The target is a density of 3.18 g/cm³ for NaBr (rock salt), with a tolerance of 0.01 g/cm³. The biaxial strain in the (001) plane is varied between runs, each calculated with PBEsol in SIESTA. At settings other than 0, +1.5, +3 and +4.5 %, no runs could be done.

A first run is made at 0 %. It gives 3.26 g/cm³.

It is known that stretching a crystal usually lowers its density. With the current value too high, the search therefore moves to +3 %, where the result is 3.11 g/cm³.

A straight line through the last two runs reaches the target at about +1.6 %. The nearest available setting is +1.5 %, which gives 3.18 g/cm³.

This result is close enough to the target of 3.18 g/cm³, so the search stops here, after three runs in total.